The task is to find, among 10 crystals of four elements, a crystal with a formation energy of −1.21 eV/atom, within 0.09 eV/atom. Candidates are calculated one at a time with PBE in VASP.

The candidates and their known mean atomic mass are as follows.

```
candidate	mean atomic mass (u)
La2VMnO6 (Fm-3m)	47.97
YTlPdO4 (I4mm)	66.24
Pr2Fe3CoSi4 (P4mm)	62.06
HfNb3Mo2C3 (P3m1)	76.13
EuSnPN (P3m1)	78.91
GeSnBi2O7 (Imma)	65.57
NbW2MoO8 (Cmmm)	57.04
PdPtAsI (P3m1)	125.83
In4SbAsP2 (P-42m)	89.74
LaTaGe2O8 (I-4m2)	49.43
```

In earlier results for crystals of four elements, the formation energy is mostly higher when the mean atomic mass is higher. This relation is used to select the next candidate.

The calculation for EuSnPN, chosen first, gives a formation energy of −0.03 eV/atom. With the result too high, the search turns to a lower mean atomic mass. LaTaGe2O8, with 49.43 u, gives −2.26 eV/atom. A straight line through the last two results puts the target at a mean atomic mass of about 63.31 u. Of the remaining candidates, Pr2Fe3CoSi4 comes nearest (62.06 u) and gives −0.53 eV/atom. A linear estimate based on the last two results points to a mean atomic mass of about 57.10 u, and NbW2MoO8, the nearest remaining candidate at 57.04 u, yields −2.05 eV/atom. Outcome of the screening: no match. Expected range of mean atomic mass, from the results and the search rule: 57.04 u to 62.06 u. Untried candidates in that range: none. Closest computed value: −0.53 eV/atom, for Pr2Fe3CoSi4.